We look for the biaxial strain in its plane at which CaH2O2 (single layer) has a film height of 4.26 Å, within 0.01 Å, using PBE calculations in VASP 6.6.1. Calculations are available only at the following settings: -3, -1.5, 0, +1.5 and +3 %.

The search begins at +3 %, with a result of 4.14 Å. Starting at an extreme setting gave a value below the target. The remaining candidates therefore all lie on one side, and 0 % is tried next. The result is 4.22 Å. Drawing a straight line through the last two results puts the target near −1.5 %. At the nearest setting, −1.5 %, the result is 4.26 Å. The result is close enough to the target of 4.26 Å, and the search stops here.